Which of 10 point defects in crystals that contain phosphorus has a change in volume per atom of −0.865 %, within 0.100 %? The change in volume per atom is calculated for one candidate at a time with LDA in VASP.

For each candidate, the distance to the site's neighbours from earlier calculations is as follows.

| candidate | crystal structure | defect | mean distance to neighbours (Å) |
|---|---|---|---|
| AlGaPN | P3m1 | As-doped, −1% biaxial strain in the (0001) plane, cell of 32 atoms | 2.31 |
| Zr4As5P3 | Pm | 20% Sb | 2.80 |
| LiZnP | half-Heusler | Ni-doped, cell of 48 atoms | 2.36 |
| Al3Ga3Sb5P | P3m1 | Zn-doped, cell of 36 atoms | 2.56 |
| ZnCdPF | P-6m2 | Se-doped, cell of 32 atoms | 2.53 |
| TaNbP2 | Imm2 | S-doped, +0.5% biaxial strain in the (010) plane, cell of 36 atoms | 2.51 |
| Al2InAsP2 | P3m1 | 12.5% Se | 2.60 |
| In2AsP | P-4m2 | 6.25% Pb | 2.68 |
| AlInSbP | Pm | 12.5% Ge | 2.49 |
| Al4AsP3 | Pm | S-doped, cell of 32 atoms | 2.43 |

Candidates are selected according to a trend among point defects in crystals that contain phosphorus: earlier results show that a larger distance to the site's neighbours mostly goes with a larger change in volume per atom. Starting with Al2InAsP2 with 12.5% Se, the result is 1.224 %. To lower the result, Ni-doped LiZnP, with a smaller distance to the site's neighbours of 2.36 Å, is calculated next: −0.864 %. This crystal meets the criterion, and the search concludes after two runs.